So for SnO2 (rutile), we're looking for the biaxial strain in the (110) plane where the density comes out at 6.672 g/cm³, within 0.020 g/cm³. The runs are r2SCAN, done in the unnamed plane-wave code. We can't pick any setting we like. We can run at -2, -1, 0, +1 and +2 %, and only there.

We start at 0 %. That gives 6.902 g/cm³. So far the value is too high. We know that stretching a crystal usually lowers its density. So the next setting is +1 %. It gives 6.792 g/cm³.

A linear estimate from the last two runs says about +2.1 %. Closest available is +2 %. It gives 6.684 g/cm³. This one is within the tolerance. So we are finished. It took three runs.